## Finding the share of Te replaced by S at which PdTe2 (Pa-3) reaches a target density

Target: a density of 6.591 g/cm³ (tolerance 0.080 g/cm³) for PdTe2 (Pa-3), to be reached by adjusting the share of Te replaced by S. Method MACE-MPA-0, code MACE. Only the settings 0, 37.5, 62.5, 75 and 100 % are available for runs.

Run 1, at 75 %: 6.381 g/cm³. The value is too low, and a single point gives no direction. A second run at 37.5 % gives 7.218 g/cm³. A straight line through the last two runs reaches the target at about 66 %. The nearest available setting is 62.5 %, which gives 6.572 g/cm³. This matches the target within tolerance. Three runs in total.